Aim: a crystal among 11 crystals that contain nitrogen with a shear modulus of 113 GPa, within 5 GPa. Method: GFN1-xTB in tblite, one candidate at a time.

Before starting, I collect the known volume per atom of each candidate from earlier calculations in a table.

\begin{tabular}{lr}
\hline
candidate & volume per atom (Å³) \\
\hline
B5P4N (Cm) & 10.62 \\
V4CN3 (Pmmm) & 8.42 \\
Ti2CN (P4/mmm) & 9.53 \\
Al2Ga4As5N (P3m1) & 21.34 \\
Sc2Ga5InN8 (P-42m) & 11.93 \\
Ti3VC2N2 (Cm) & 8.95 \\
Si5CN8 (I-4) & 9.47 \\
V4C3N (Pm-3m) & 8.65 \\
B6PN5 (P-62m) & 9.86 \\
AlB4AsN4 (Cm) & 12.45 \\
BN (zinc blende) & 5.89 \\
\hline
\end{tabular}

Among crystals that contain nitrogen, a larger volume per atom has mostly gone with a lower shear modulus in earlier results. I let this guide my choice. I start with Al2Ga4As5N. Its shear modulus comes out as 25 GPa. The value is below the target. I move to Sc2Ga5InN8, whose volume per atom is smaller (11.93 Å³), and obtain 40 GPa. The last value is too low. I continue with V4C3N, whose volume per atom of 8.65 Å³ is smaller, and get 112 GPa. This crystal is the one I was looking for, so the search ends here.